## Which of the crystals that contain cadmium has the target mean nearest-neighbour distance?

Among 14 crystals that contain cadmium, we want one whose mean nearest-neighbour distance comes to 2.497 Å, within 0.020 Å. Calculations run one candidate at a time with AM05 in SIESTA 5.4.2.

Below is the mean atomic mass for all candidates, known before the search starts.

| candidate | mean atomic mass (u) |
|---|---|
| Cd4SeS3 (Amm2) | 78 |
| HgCdTe2 (P3m1) | 142 |
| RbKCd2F6 (Fm-3m) | 46 |
| CaCd (CsCl type) | 76 |
| MgCdS2 (R3m) | 50 |
| Cd2AuPtPb2 (F222) | 172 |
| CdHgS2 (P-4m2) | 94 |
| ZnCd2HgSe2S2 (P3m1) | 89 |
| BaCd2Sb2 (P-3m1) | 121 |
| CdHgTeSe (R3m) | 130 |
| CdCu3O4 (P3m1) | 46 |
| MgCdAsI (R3m) | 85 |
| CdTe (rock salt) | 120 |
| SrCaCd4Sb4 (C2/m) | 106 |

To pick the next candidate, it helps that in earlier results for crystals that contain cadmium, those with a higher mean atomic mass mostly had a larger mean nearest-neighbour distance.

The search begins with CaCd. Its mean nearest-neighbour distance is 3.251 Å.

The result is too high, so the next mean atomic mass should be lower. CdCu3O4 has 46 u. It gives 1.962 Å.

The linear estimate from the last two results is a mean atomic mass of about 58 u. We take MgCdS2, at 50 u the nearest one left, and get 2.492 Å.

This crystal meets the requirement, which finishes the search after three runs.